A target effective electron mass among crystals of four elements

The search asks which of 8 crystals of four elements has an effective electron mass of 0.527 mₑ, within 0.020 mₑ. The effective electron mass is calculated with LDA in VASP 6.6.1, one candidate at a time. For each candidate, the minimum direct gap is already available from earlier calculations and is collected in the table that follows.

| candidate | structure | minimum direct gap (eV) |
|---|---|---|
| YBiTeO2 | I4mm | 1.54 |
| Mg2Zn3Te4Se | Imm2 | 1.35 |
| CsHgSbSe3 | Cmc2_1 | 1.01 |
| Mg3Cd5Te6Se2 | R3m | 0.54 |
| Lu2GaBiO6 | P-6m2 | 2.92 |
| CsPbBr2F | P4/mmm | 1.45 |
| ScAl2GaN4 | R-3m | 2.09 |
| TaNbH2O6 | R32 | 2.51 |

Since earlier results for crystals of four elements show that those with a larger minimum direct gap mostly also have a larger effective electron mass, the minimum direct gap served as a guide in choosing the next candidate.

The search begins with CsHgSbSe3, and the calculation gives 0.193 mₑ. The result is too low. A crystal with a larger minimum direct gap is chosen next, namely TaNbH2O6, with 2.51 eV, and the calculation gives 0.525 mₑ. With this the search ended, since this crystal meets the target of 0.527 mₑ, after two runs in total.